The aim is the biaxial strain in the (0001) plane that brings the volume per atom of Al3Cu2 (P-3m1) to 14.74 Å³ within 0.04 Å³. The calculations use PBE in the unnamed plane-wave code. Calculations are available only at -1.6, -0.8, 0, +0.8 and +1.6 %.

The calculation at 0 %, the starting point, gives 14.99 Å³. It is known that stretching a crystal usually gives it more volume. As the result was too high, the search moved to -0.8 % and obtained 14.80 Å³. The last step moved in the right direction but not far enough, so the next run is at -1.6 %, further on. It gives 14.62 Å³. The search ends unsuccessfully: -1.6 % and -0.8 % are neighbours whose results enclose 14.74 Å³, yet both miss the tolerance. Interpolating linearly gives about -1.07 %. Of the two, -0.8 % is closer, at 14.80 Å³.